The question was at which pressure the mean nearest-neighbour distance of PbS (CsCl type) reached 3.096 Å, within 0.004 Å. I answered it with calculations using HSE06 in the unnamed code. Runs were possible at 0, 1.5, 3 and 6 GPa and at no other settings.

Starting at 0 GPa, I got 3.139 Å.

The result so far was too high, and pressure usually brings the atoms closer together. That pointed to 1.5 GPa as the next setting, which gave 3.116 Å.

Drawing a straight line through the last two results put the target at roughly 2.8 GPa, so I ran the closest available setting, 3 GPa. It gave 3.094 Å.

With that run inside the tolerance, the search was complete after three runs.